Which of 13 crystals that contain germanium has a volume per atom of 25.52 Å³, within 0.60 Å³? The volume per atom is calculated for one candidate at a time, with optB86b-vdW in VASP.

The table lists the candidates with their known mean atomic mass.

| candidate | mean atomic mass (u) |
|---|---|
| TiSi2GeN4O2 (P1) | 26 |
| SiGeN2O (Cc) | 29 |
| TiGeO3 (cubic perovskite) | 34 |
| Ge2SnPb2C (P3m1) | 115 |
| SrGeO3 (cubic perovskite) | 42 |
| MoSiGe (I4mm) | 66 |
| SiGe (wurtzite) | 50 |
| TiGe2 (Fddd) | 64 |
| NiPdSiGe (Pmm2) | 66 |
| SiGe2C (P-6m2) | 46 |
| GeSb2Se4 (R3m) | 90 |
| SiGe2C (P-4m2) | 46 |
| Ge2SnPb (P-4m2) | 118 |

The search was guided by earlier results for crystals that contain germanium. In these, the volume per atom is mostly larger where the mean atomic mass is higher. The search starts with SiGe2C (P-4m2). The result is 16.58 Å³. This falls short of the target. GeSb2Se4 is chosen next, since its mean atomic mass of 90 u is higher. The result is 25.93 Å³. This crystal is therefore the one sought.